In this exercise, we search 10 crystals that contain silicon for one with a minimum direct gap of 4.5 eV, to within 0.3 eV. Each candidate is calculated separately with G0W0@PBE in VASP. The crystal structures had been relaxed with PBEsol before these calculations. The table below lists the mean atomic mass of each candidate, which is already known.

| candidate | structure | mean atomic mass (u) |
|---|---|---|
| OsSi | P2_13 | 109 |
| ZrSiC2 | P6_3mc | 36 |
| SiGe | Cm | 50 |
| LaScSi2O7 | C2 | 32 |
| Si11Sn | P-4m2 | 36 |
| SiGe7 | P-43m | 67 |
| SnSiO4 | I4_1md | 35 |
| Rb2SiF6 | Fm-3m | 35 |
| SiGeO4 | P-42_1m | 27 |
| SiPbC2 | P6_3mc | 65 |

To choose the next candidate, we use a trend seen in earlier results for crystals that contain silicon: those with a higher mean atomic mass mostly have a smaller minimum direct gap.

First we calculate SiGe and obtain 1.5 eV.

The result is below the target. We therefore pick a crystal with a lower mean atomic mass, SiGeO4 (27 u), and get 5.5 eV.

A straight line through the last two results puts the target at a mean atomic mass of about 33 u. Of the remaining candidates, LaScSi2O7 (32 u) comes nearest, and it gives 7.8 eV.

This goes against the rule of thumb: LaScSi2O7 takes us further from the target. Clearly the mean atomic mass is not the only factor, and the search goes on. We need a lower result, which points to a higher mean atomic mass. ZrSiC2, with 36 u, gives 1.2 eV.

The value is too low, so we choose SnSiO4, which has a lower mean atomic mass of 35 u. The calculation gives 4.5 eV.

This is within the tolerance, so this crystal is the one we were looking for.